**Identification of a crystal of prescribed ionisation energy among films with (0001) faces that contain oxygen**

An ionisation energy of 5.02 eV, within 0.10 eV, was sought among 10 films with (0001) faces that contain oxygen by calculating one candidate at a time with PBE in GPAW. The mean nearest-neighbour distance of each candidate, as known from earlier calculations, is listed in the following table.

| candidate | crystal structure | film | mean nearest-neighbour distance (Å) |
|---|---|---|---|
| Rh2O3(0001) | R-3c | 9.4 Å | 1.998 |
| MgSiO3(0001) | R-3 | 9.1 Å | 1.829 |
| Ge5S4O6(0001) | – | 10 Å, S at the surface | 1.892 |
| GeO2(0001) | P3_121 | 7.7 Å | 1.784 |
| ZnSnO3(0001) | R-3 | 9.5 Å | 1.998 |
| SnO2(0001) | P3_221 | 6.4 Å | 1.995 |
| Y2O3(0001) | R-3c | 7.6 Å | 2.159 |
| Cu3AgO2(0001) | – | 12 Å, O at the surface | 1.930 |
| Al2O3(0001) | R-3c | 8.8 Å | 1.814 |
| Cu6Ag2SeO3(0001) | – | 12 Å, Se at the surface | 1.981 |

Earlier results for films with (0001) faces that contain oxygen show that those with a larger mean nearest-neighbour distance mostly have a lower ionisation energy. This relation was used to guide the choice of candidates.

1. For Al2O3(0001), the first candidate, the calculation gave 6.55 eV.
2. Too high a result led to the choice of a crystal with a larger mean nearest-neighbour distance, namely Cu6Ag2SeO3(0001) (1.981 Å), which yielded 4.97 eV.

The search was accordingly concluded, this crystal being the one that was looked for.